### Adjusting strain along [110] under uniaxial stress to reach a target transverse strain in AlSb (zinc blende)

Calculations with PET-MAD-S 1.6 in UPET are used to find at which strain along [110] under uniaxial stress the transverse strain of AlSb (zinc blende) equals -0.410 %, within 0.040 %. Calculations are available only at -1.6, -0.8, +0.8 and +1.6 %.

The first run, at -0.8 %, gives 0.209 %. The value found up to this point is too high. A crystal that is stretched in one direction usually shrinks across it, so the search moves to +0.8 %, where the result is -0.220 %. On a straight line through the last two runs, the target falls at roughly +1.51 %. The next run is therefore at +1.6 %, which gives -0.430 %. That is close enough to the target of -0.410 %, and the search stops here.